To find which of 13 crystals of three elements comes within 0.300 g/cm³ of a density of 10.301 g/cm³, I ran PET-OMAD-S in UPET 0.3.1 for one candidate at a time.

The table gives the known mean atomic mass of each candidate.

```
candidate  structure  mean atomic mass (u)
Zr3VC4          Cmmm                  46.6
TaPdSi          Pnma                 105.2
TaSiGe        P3_212                  93.9
HfTi3N2         Amm2                  58.4
Nb4Se3S        P-6m2                  80.1
LaNbS4        I4_1/a                  60.0
GeSn2Pb           Pm                 129.3
Al5As3P2          Cm                  42.2
BaCa3S4        Pm-3m                  48.2
HfSi5Ge6       P-4m2                  62.9
InAgAu4           R3                 168.4
In5AuSe8       F-43m                 100.2
CaAl2Ge2       P-3m1                  47.9
```

Earlier results for crystals of three elements show that those with a higher mean atomic mass mostly have a higher density. I used this to choose the candidates.

First candidate: CaAl2Ge2, giving 3.758 g/cm³. The value is too low, so a higher mean atomic mass is needed. TaPdSi, at 105.2 u, gives 11.880 g/cm³. A straight line through the last two results puts the target at a mean atomic mass of about 94.1 u. Of those left, TaSiGe comes nearest (93.9 u), and it gives 10.355 g/cm³. This is the crystal in question. The search is finished after three runs.